Using CHGNet 0.3.0 in the chgnet package, we calculate the volume per atom of 13 crystals that contain rhenium one at a time until one reaches 12.59 Å³, within 0.40 Å³.

Each candidate's mean atomic mass, known beforehand, appears in the table below.

```
candidate  structure  mean atomic mass (u)
Re2MoO9         Cmmm                 51.03
Re3B            Cmcm                142.36
CrReO6        P4/mmm                 41.77
ReTe2           Pa-3                147.14
ReWO6          Fm-3m                 58.26
Sr2CrReO6      Fm-3m                 50.94
K2ReBr6        Fm-3m                 82.65
ScTaV2Re2       Imm2                116.70
ReMoN2O2          Pc                 57.03
Re2MoO9       P4/mmm                 51.03
NbReSi         P-62m                102.40
VAlRe2         F-43m                112.59
CsGaRe2O6     P4/mmm                 67.10
```

For crystals that contain rhenium, earlier results indicate that the volume per atom is mostly larger where the mean atomic mass is higher. This relation helps in choosing which candidate to try.

A first calculation on VAlRe2 yields 14.30 Å³.

As the value is too high, the next candidate should have a lower mean atomic mass. For NbReSi, with 102.40 u, the calculation gives 15.20 Å³.

For NbReSi, the value moved the wrong way despite its mean atomic mass, which shows that other factors play a part. The search goes on. Being above the target, this result leads us to K2ReBr6, which has a lower mean atomic mass of 82.65 u. The calculation returns 33.11 Å³.

The value for K2ReBr6 went away from the target rather than toward it. Clearly the mean atomic mass is not the whole story, and the search continues. Since the value is too high, we move to a crystal with a lower mean atomic mass, namely Sr2CrReO6 at 50.94 u. Its result is 12.43 Å³.

The search thus ends with this crystal, which matches the target of 12.59 Å³ within the tolerance. In total it took four runs.